### Na2AsPH8O10 (Pm) and pressure: a step-by-step search for a wanted minimum direct gap

Suppose we want the minimum direct gap of Na2AsPH8O10 (Pm) to be 5.35 eV, within 0.03 eV. At which pressure does this happen? We find out through calculations with r2SCAN, run in GPAW. Only 0, 3, 6 and 9 GPa are available as settings for the runs, and any answer must be chosen from among them.

We begin with a first run at 9 GPa, which gives 5.68 eV.

Since the first run sat at the edge of the available settings and its value was too high, all remaining candidates lie on one side. Of these, 3 GPa comes next, and it gives 5.36 eV.

The result lies within the tolerance, which means the search is finished. Reaching 5.35 eV took two runs.